Which of 15 crystals that contain oxygen has a density of 7.607 g/cm³, within 0.200 g/cm³? The density is calculated with PET-OMAD-S in UPET, one candidate at a time.

For each candidate, the mean atomic mass is available in advance, as shown below.

| candidate | mean atomic mass (u) |
|---|---|
| Cu7AgO4 (P2/m) | 51.4 |
| NaZrTiBiO6 (Cm) | 46.7 |
| HfSnPb2O6 (P4mm) | 80.8 |
| LaTaO4 (C2/c) | 64.0 |
| BiVO4 (Cmmm) | 54.0 |
| V2GaBiO8 (P-1) | 42.4 |
| Pb3As2O8 (C2) | 69.2 |
| Ta3VO10 (Amm2) | 53.8 |
| LaScAlBiO6 (R3) | 51.6 |
| Sr2TiSnO6 (I4/m) | 43.8 |
| Ti4C3O (Cmmm) | 30.4 |
| Be4TeO7 (F-43m) | 23.0 |
| MgScGaO4 (R3m) | 29.0 |
| MoPbO3 (cubic perovskite) | 70.2 |
| TiGe3O8 (P-4m2) | 32.8 |

The choice is guided by earlier results for crystals that contain oxygen, in which the density is mostly higher where the mean atomic mass is higher.

A first calculation is made for Sr2TiSnO6, giving 5.830 g/cm³.

As the value lies below the target, LaTaO4 is selected, having a higher mean atomic mass of 64.0 u. It gives 7.635 g/cm³.

The target, 7.607 g/cm³, is met by this crystal, which is therefore the one sought.